Find the biaxial strain in its plane at which In2SeS (single layer) has a band gap of 1.322 eV, within 0.030 eV. The runs use PBEsol in VASP 6.6.1. The search is restricted to -1.2, 0, +1.2 and +2.4 %, since no other settings can be run.

We begin at −1.2 % and obtain 1.887 eV. Since the first run sat at the end of the range and came out too high, the search can move in one direction only. Step: +1.2 %, giving 1.539 eV.

A straight line through the last two runs reaches the target at about +2.7 %. The nearest available setting is +2.4 %, which gives 1.336 eV. The result meets the target 1.322 eV within the tolerance, so no further run is needed.